Among 16 crystals that contain chromium, we look for a quasiparticle mass enhancement of 1.753, within 0.030. Calculations with PBEsol+DMFT in w2dynamics 1.1.5 on the bands of Quantum ESPRESSO 7.5 handle one candidate at a time. These calculations start from structures relaxed with r2SCAN. The calculations assume a paramagnet at 600 K. The following table shows the maximum instantaneous d-shell moment of each candidate. These values come from earlier calculations.

```
candidate   structure  max. instantaneous moment of a d shell (μB)
Ta2CrRuN2        P4mm                                          2.2
Cr2Al          I4/mmm                                          2.0
CrMoP2          P-3m1                                          2.0
CrP2             C2/m                                          1.8
CrB          I4_1/amd                                          1.9
NbCrN          P4/nmm                                          1.9
Cr3Sn        P6_3/mmc                                          2.0
CrNi4            I4/m                                          2.3
Cr2C           I4/mcm                                          1.9
CrB3             R-3m                                          1.8
CrRh3      Cu3Au type                                          2.8
VCrNi8           P4/m                                          2.3
CrMoP2          P-6m2                                          2.0
Cr4Al3         I4/mmm                                          2.2
TiV3Cr8         P-4m2                                          2.0
CrCo10W            Cm                                          2.1
```

In earlier results for crystals that contain chromium, those with a larger maximum instantaneous d-shell moment mostly had a larger quasiparticle mass enhancement. This rule shapes which candidate comes next.

The first calculation is for CrB. It yields 1.238. That is too low, so the next candidate should have a larger maximum instantaneous d-shell moment. The choice is Ta2CrRuN2, whose maximum instantaneous d-shell moment is 2.2 μB. It gives 1.752. The result falls within the tolerance. This is the crystal the search set out to find.